The density of Fe3PO7 (R3m) is to be brought to 4.02 g/cm³, with a tolerance of 0.01 g/cm³, by varying the biaxial strain in the (0001) plane. All values are obtained from PBEsol calculations in the unnamed code. The settings at which a calculation may be performed are restricted to -2.25, -1.5, -0.75 and 0 %.

At -2.25 %, the calculation yields 4.08 g/cm³. The next setting is fixed by the observation that stretching a crystal usually lowers its density. As the present value is too high, the run is made at -1.5 %. It gives 4.05 g/cm³.

From a linear estimate based on the last two results, the target should be reached near -0.75 %. The run is therefore made at -0.75 %, the closest setting available, and 4.02 g/cm³ is obtained. This value is accepted, as it lies within the tolerance of the target.